## Matching a wanted minimum direct gap within films that contain carbon

The goal is a minimum direct gap of 2.93 eV, with a tolerance of 0.10 eV. We go through 10 films that contain carbon one at a time and calculate the minimum direct gap with r2SCAN in VASP.

For each candidate, earlier calculations supply the mean nearest-neighbour distance, shown in the table that follows.

```json
[
  {"candidate": "Si2Ge2SnC(11-20)", "crystal structure": "P3m1", "film": "7.6 Å", "mean nearest-neighbour distance (Å)": 2.1608},
  {"candidate": "Al2CO(11-20)", "crystal structure": "P-6m2", "film": "8.6 Å", "mean nearest-neighbour distance (Å)": 1.9265},
  {"candidate": "ZrSiC2(10-10)", "crystal structure": "P6_3mc", "film": "5.7 Å", "mean nearest-neighbour distance (Å)": 1.8995},
  {"candidate": "KCSN(010)", "crystal structure": "Pbcm", "film": "9.9 Å", "mean nearest-neighbour distance (Å)": 1.7060},
  {"candidate": "TaSiC2(11-20)", "crystal structure": "R3m", "film": "6.4 Å", "mean nearest-neighbour distance (Å)": 1.8836},
  {"candidate": "TiSi3C4(11-20)", "crystal structure": "P3m1", "film": "6.3 Å", "mean nearest-neighbour distance (Å)": 1.8300},
  {"candidate": "Si2GeC5(010)", "crystal structure": "Cm", "film": "6.0 Å", "mean nearest-neighbour distance (Å)": 1.6281},
  {"candidate": "LiC(100)", "crystal structure": "Immm", "film": "10.9 Å", "mean nearest-neighbour distance (Å)": 1.7124},
  {"candidate": "Rb2CO3(10-11)", "crystal structure": "P6_3/mcm", "film": "6.1 Å", "mean nearest-neighbour distance (Å)": 1.7739},
  {"candidate": "HfSiC2(11-20)", "crystal structure": "R3m", "film": "4.9 Å", "mean nearest-neighbour distance (Å)": 1.9213}
]
```

Among films that contain carbon, a larger mean nearest-neighbour distance mostly goes with a smaller minimum direct gap, according to earlier results. The search uses this to choose among the candidates.

We start with ZrSiC2(10-10), which gives 0.54 eV.

To bring the result up toward the target, we choose a smaller mean nearest-neighbour distance: KCSN(010) with 1.7060 Å, giving 4.78 eV.

A linear estimate from the last two results points to a mean nearest-neighbour distance near 1.7904 Å. The closest remaining candidate is Rb2CO3(10-11), at 1.7739 Å, and it yields 3.00 eV.

This crystal is the one the search looks for, so the search ends here.